# The mean nearest-neighbour distance of BaTaO3 (cubic perovskite) as a function of biaxial strain in the (001) plane

The task is to find the biaxial strain in the (001) plane that brings the mean nearest-neighbour distance of BaTaO3 (cubic perovskite) to 2.178 Å within 0.002 Å. To this end, calculations were performed with PBEsol in GPAW 26.7.0. The available settings are limited to -3, -2, -1 and 0 %, and calculations at intermediate values are not possible.

The initial run was made at 0 % and produced 2.209 Å. It is established that stretching a crystal usually moves its atoms apart. Given that the value so far is too high, the next setting to examine is -1 %, and its result is 2.193 Å. A straight line through the last two runs reaches the target at about -1.9 %. The nearest available setting is -2 %, which gave 2.178 Å. The tolerance is met, and the search is accordingly closed.